We search 14 crystals that contain hafnium for a mean nearest-neighbour distance of 2.324 Å within 0.030 Å, running r2SCAN in GPAW on one candidate after another. Below, the table shows the mean atomic mass already available for all candidates.

\begin{tabular}{lr}
\hline
candidate & mean atomic mass (u) \\
\hline
ZrHfSe4 (P-4m2) & 98 \\
HfTaNb2N4 (P3m1) & 75 \\
Hf2Ta2NbC5 (Imm2) & 87 \\
Hf5NbC6 (C2/m) & 88 \\
Hf3TaSi8 (C222) & 78 \\
Hf3Ge3N8 (C2) & 62 \\
HfSi3S8 (C2/m) & 43 \\
HfTaSi (Ima2) & 129 \\
Hf2Si2SO7 (Cm) & 46 \\
Zr3HfO8 (P-42m) & 48 \\
HfTiCN (R3m) & 63 \\
Hf4Mo2CN5 (P-3m1) & 82 \\
ZrHfC2 (R-3m) & 73 \\
HfSi2 (P6/mmm) & 78 \\
\hline
\end{tabular}

Among crystals that contain hafnium, those with a higher mean atomic mass mostly have a larger mean nearest-neighbour distance, according to earlier results. We use this to choose the next candidate.

1. The first candidate is Zr3HfO8, with a mean nearest-neighbour distance of 2.064 Å.
2. The value undershoots, so we select ZrHfC2, whose mean atomic mass of 73 u is higher. This gives 2.334 Å.

With 2.334 Å, ZrHfC2 satisfies the target of 2.324 Å. We stop after two runs.